## The share of Pt replaced by Sn at which In2Pt (antifluorite) reaches a given lattice parameter a

Let us ask at what share of Pt replaced by Sn the lattice parameter a of In2Pt (antifluorite) equals 6.546 Å, allowing a tolerance of 0.007 Å. The answer comes from calculations with r2SCAN, made in the unnamed plane-wave code. For this question the available settings are 0, 6.25, 12.5 and 25 %, and the answer must be drawn from among them.

Starting at 0 %, we find 6.404 Å.
A value that is too low at the very edge of the range leaves only one side to search. Of the settings on that side, 12.5 % comes next. It gives 6.472 Å.
A straight line through the last two runs reaches the target at about 26.1 %. The nearest setting available is 25 %, which gives 6.545 Å.
That is within the tolerance, and the search stops here.